### Searching silver-doped crystals for a target change in volume per atom

Among 10 silver-doped crystals, one with a change in volume per atom of 2.14 % (tolerance 0.09 %) is wanted. Candidates are calculated singly with EAM in LAMMPS. The table lists the distance to the site's neighbours of each candidate, taken from earlier calculations.

| candidate | crystal structure | defect | mean distance to neighbours (Å) |
|---|---|---|---|
| CuPt7 | Fm-3m | Ag-doped, cell of 32 atoms | 2.790 |
| AuPt7 | Fm-3m | Ag-doped, cell of 32 atoms | 2.805 |
| Al4CuPt | P4/mmm | Ag-doped, cell of 24 atoms | 2.642 |
| Ni5Pd | C2/m | Ag-doped, cell of 36 atoms | 2.627 |
| Au | fcc | Ag-doped, cell of 27 atoms | 2.894 |
| AuPd | R-3m | Ag-doped, −0.5% biaxial strain in the (0001) plane, cell of 32 atoms | 2.826 |
| TiPt3 | Cu3Au type | Ag-doped, cell of 32 atoms | 2.816 |
| PtMo3 | Pm-3n | Ag-doped, cell of 32 atoms | 2.835 |
| Fe3Ni | Fm-3m | Ag-doped, cell of 32 atoms | 2.551 |
| Fe2CoNi2 | I4/mmm | Ag-doped, cell of 25 atoms | 2.603 |

Among silver-doped crystals, a larger distance to the site's neighbours has mostly gone with a smaller change in volume per atom in earlier results. The search uses this to pick candidates.

For Ag-doped CuPt7, the first candidate, the calculated change in volume per atom is 0.97 %.

Since the value is too low, we choose Ag-doped Al4CuPt, whose distance to the site's neighbours is smaller at 2.642 Å. The result is 2.14 %.

This crystal meets the target of 2.14 % within tolerance, so the search stops.